Finding a suitable mean nearest-neighbour distance among crystals of space group P31m that contain sulfur

Among 8 crystals of space group P31m that contain sulfur, the aim was to find one with a mean nearest-neighbour distance of 2.5822 Å, within 0.0100 Å. Each candidate was calculated separately with PBEsol in VASP 6.6.1.

For all candidates, the mean atomic mass was already available, as shown in the table.

| candidate | mean atomic mass (u) |
|---|---|
| Hg6TeS5 | 124 |
| MgCd5S6 | 65 |
| Cd3Hg3TeSe2S3 | 110 |
| Ga2InCu3Se3S3 | 65 |
| Cd6Te5S | 112 |
| Cd3Hg3Te2SeS3 | 114 |
| Mn3Co3SO5 | 38 |
| MgCd6Hg5Te6S6 | 111 |

Earlier results showed a trend for crystals of space group P31m that contain sulfur: those with a higher mean atomic mass mostly had a larger mean nearest-neighbour distance. This guided which candidate was tried.

The search began with Cd6Te5S. Its mean nearest-neighbour distance came out as 2.6916 Å. Because the result was too high, the search turned to a lower mean atomic mass. Cd3Hg3TeSe2S3, with a mean atomic mass of 110 u, gave 2.5776 Å. This crystal was therefore the one sought, found after two runs.